## Finding the pressure that gives Ga2O3 (R-3c) a target density

At which pressure does the density of Ga2O3 (R-3c) reach 6.51 g/cm³, within 0.01 g/cm³? This is answered here by calculations with PBEsol in Quantum ESPRESSO 7.5. For reference, the available settings are 0, 1.5, 3 and 6 GPa, and no others.

We begin at 0 GPa, which gives 6.42 g/cm³. The current value is too low. From physics, pressure raises the density, so the search steps to 3 GPa. This gives 6.51 g/cm³. The value is now close enough to 6.51 g/cm³, and the search ends after two runs.